The question here is at which biaxial strain in the (001) plane the strain normal to the plane of Ti3Cu4 (I4/mmm) reaches -2.169 %, within 0.200 %, and we answer it with PBEsol calculations in VASP. What we have to work with is a fixed set of settings, namely -2.4, -1.2, +1.2 and +2.4 %.

Our opening run at -1.2 % yields 1.294 %. What we have so far is too high. Physics helps here: a crystal that is stretched in a plane usually gets thinner across it. Following that, the next setting is +1.2 %, and it gives -1.118 %. Drawing a straight line through the last two points puts the target near +2.2 %, so we go to +2.4 %, the closest available setting, and get -2.120 %. So +2.4 % is the setting we were after, with -2.120 % against a target of -2.169 %. That took three runs.